# A search among crystals of space group I-4 for a specified mean nearest-neighbour distance

Among 11 crystals of space group I-4, a crystal with a mean nearest-neighbour distance of 1.83 Å, within 0.03 Å, is sought. The candidates are calculated individually with r2SCAN in the unnamed code. The table below gives the known mean atomic mass for every candidate.

| candidate | mean atomic mass (u) |
|---|---|
| Zn2GeSnAs4 | 77.72 |
| Al4SeC2S | 30.37 |
| HfTiGe2O8 | 41.63 |
| ZnCu2GeTe4 | 96.94 |
| BeCu2GeSe4 | 65.58 |
| AlGaCuAgTe4 | 97.32 |
| AlGaTe5 | 104.96 |
| BaSrZrTiO6 | 46.00 |
| Zn4SiGeO8 | 35.02 |
| LiAgB2Se4 | 56.54 |
| Mg4BeSe5 | 50.11 |

The selection is guided by a trend seen in earlier results for crystals of space group I-4: those with a higher mean atomic mass tend to have a larger mean nearest-neighbour distance.

1. The first result, for ZnCu2GeTe4, is 2.58 Å.
2. The last value being too high, Zn4SiGeO8 follows, with a lower mean atomic mass of 35.02 u. It returns 1.77 Å.
3. Drawing a straight line through the last two points gives a mean atomic mass of approximately 39.61 u. Among the candidates not yet calculated, HfTiGe2O8 (41.63 u) is nearest, and it gives 1.82 Å.

Since the value is sufficiently close to the target of 1.83 Å, this is the crystal that was being looked for. The search required three runs.